Target mean nearest-neighbour distance 1.5749 Å, tolerance 0.0200 Å, among 11 crystals that contain oxygen. Calculations one candidate at a time, PET-MAD-S 1.6 in UPET 0.3.1.

Candidates with their known mean atomic mass:

```
candidate	structure	mean atomic mass (u)
TaNbIn2O8	P2	52.62
KPH2SO3	Cm	19.02
SiO2	P4_2/mnm	20.03
LuScTa2O8	Cm	59.15
Na2VBiO6	R3	40.19
Ge2SnO6	C2/c	40.00
TiZnO3	R-3	32.25
La2MgBiO6	R-3	60.71
KNb2BiO6	P4/mmm	52.99
V2Pb2O7	Fd-3m	57.12
BaZr2SnO6	P4/mmm	53.45
```

The choice of candidate relies on earlier results for crystals that contain oxygen, in which a higher mean atomic mass mostly came with a larger mean nearest-neighbour distance.

For La2MgBiO6, calculated first, the result is 2.1523 Å.

A lower mean atomic mass should lower the result. Candidate KPH2SO3 (19.02 u) gives 1.4867 Å.

The last two results, joined by a straight line, place the target near a mean atomic mass of 24.54 u. Of the remaining candidates, SiO2 (20.03 u) is closest. Result 1.7589 Å.

End of search, three runs in total. By the results and the rule used to choose candidates, the mean atomic mass sought lies between 19.02 u and 20.03 u. No untried candidate has a mean atomic mass in this window. Closest: KPH2SO3, with 1.4867 Å.